We asked at which thickness of a film with (010) faces the maximum atomic spin moment of CrF2 (P2_1/c) reaches 3.771 μB, to within 0.002 μB, and answered this with PBEsol calculations in VASP. The setting can take only the values 4.6, 6.9, 9.3 and 11.6 Å, and no other values were available for the calculations.

The first run, at 6.9 Å, gives 3.731 μB. This lies below the target. To learn in which direction the value changes, a second run was made at 9.3 Å, giving 3.766 μB. Moving in the same direction, but further, to 11.6 Å, gives 3.770 μB. This value is close enough to the target of 3.771 μB, and no further runs are needed.